The task is to find which of 11 crystals that contain germanium has a longitudinal speed of sound of 6.13 km/s, within 0.10 km/s. The longitudinal speed of sound is calculated for one candidate at a time, with PET-MAD-S 1.6 in UPET 0.3.1.

Each candidate already has a calculated mean nearest-neighbour distance. The values are as follows.

| candidate | mean nearest-neighbour distance (Å) |
|---|---|
| GeSn (zinc blende) | 2.663 |
| Ge2Sn3C (Cm) | 2.383 |
| ZrTaSi2Ge2 (C2) | 2.633 |
| Si8GeSn6C (Cm) | 2.343 |
| HgGeTe2 (R-3m) | 2.996 |
| W3MoSi7Ge (Pmm2) | 2.585 |
| Ru2SiGe (P-3m1) | 2.517 |
| Si5Ge6C (P3m1) | 2.292 |
| Si3GeSn2N8 (Pm) | 1.801 |
| Zr4SiGe7 (Cm) | 2.668 |
| Ge4Te3S (Pm-3m) | 2.929 |

Among crystals that contain germanium, a larger mean nearest-neighbour distance mostly goes with a lower longitudinal speed of sound. Earlier results show this. The choice of candidate follows from it.

First candidate: ZrTaSi2Ge2. The calculation gives 5.70 km/s. The result is below the target. So a crystal with a smaller mean nearest-neighbour distance comes next: Ru2SiGe, at 2.517 Å. It yields 6.21 km/s. The match is found. The search ends here, after two runs.